This section shows how to search a set of 13 films that contain silicon for a work function of 3.513 eV, within 0.060 eV. The work function of each candidate is calculated in turn with PBE in the unnamed plane-wave code. Earlier calculations have already given the mean nearest-neighbour distance of every candidate. These values are collected in the following table.

```
candidate          crystal structure                     film  mean nearest-neighbour distance (Å)
NiPtSiGe(010)                      –  12 Å, Pt at the surface                               2.3715
LaZnNiSi(100)                   Cmmm                   10.4 Å                               2.5515
TaSi2(0001)                   P6_222                   11.0 Å                               2.5943
Pt2Si(100)                    I4/mmm                    9.9 Å                               2.4611
MoSiC2(11-20)                 P6_3mc                    7.8 Å                               1.8942
Zr3VRu3Si2(10-10)              P-62m                   17.2 Å                               2.5954
LaNi2SiSn(100)                  I4mm                    8.5 Å                               2.4359
NiPdSi2(010)                  Pmc2_1                   11.9 Å                               2.3489
Si2GeC(11-20)                    R3m                    6.9 Å                               2.0085
SrSi2(001)                    P4_132                    6.6 Å                               2.6321
TiTaSi4(110)                    C2/m                    6.9 Å                               2.4828
NiSi2(110)                  fluorite                    9.6 Å                               2.3232
CoPtSi4(11-20)                  R-3m                    5.8 Å                               2.3117
```

To choose among the candidates, we can draw on earlier results for films that contain silicon. In these, crystals with a larger mean nearest-neighbour distance mostly have a smaller work function. Our starting candidate is NiSi2(110), whose work function is found to be 4.759 eV. The result exceeds the target. Following the rule of thumb, we move to a larger mean nearest-neighbour distance and calculate SrSi2(001), whose mean nearest-neighbour distance is 2.6321 Å. The result is 3.390 eV. Assuming a straight line through the two most recent points, the target should correspond to a mean nearest-neighbour distance of about 2.6043 Å. We therefore calculate Zr3VRu3Si2(10-10), whose mean nearest-neighbour distance of 2.5954 Å is closest, and obtain 3.473 eV. Since the value lies within the tolerance, this is the crystal we set out to find. In total the search required three runs.